On the biaxial strain in its plane required for a given maximum atomic spin moment of CrBrO (single layer)

The question considered here is which biaxial strain in its plane gives CrBrO (single layer) a maximum atomic spin moment of 2.992 μB, to within 0.004 μB. It is answered with PBE+U calculations carried out in SIESTA 5.4.2. The set of settings at which calculations were possible is limited to -3, -1.5, 0, +1.5 and +3 %.

The first calculation, at 0 %, gives 3.010 μB. Being too high, the first value calls for a second run, since the appropriate direction cannot be inferred from one result. At −3 %, the value is 2.971 μB. Drawing a straight line through the two most recent results suggests about −1.4 %. The run is therefore made at −1.5 %, the nearest available setting, and yields 2.990 μB. This value meets the target of 2.992 μB within the tolerance, so no further runs are required.